**Finding the thickness of a film with (0001) faces that gives Rh2O3 (R-3c) a chosen mean nearest-neighbour distance**

This section looks for the thickness of a film with (0001) faces at which Rh2O3 (R-3c) has a mean nearest-neighbour distance of 2.0019 Å. A deviation of 0.0030 Å is allowed. The calculations use r2SCAN+D3(BJ) in the unnamed plane-wave code. Runs are possible only at the following settings: 4.7, 9.3, 14 and 18.7 Å.

A first run is made at 9.3 Å. It gives 1.9715 Å. The result is below the target. With only one run, the direction is not yet known. A second run at 18.7 Å gives 2.0002 Å. This result is within the tolerance of the target. The search ends here.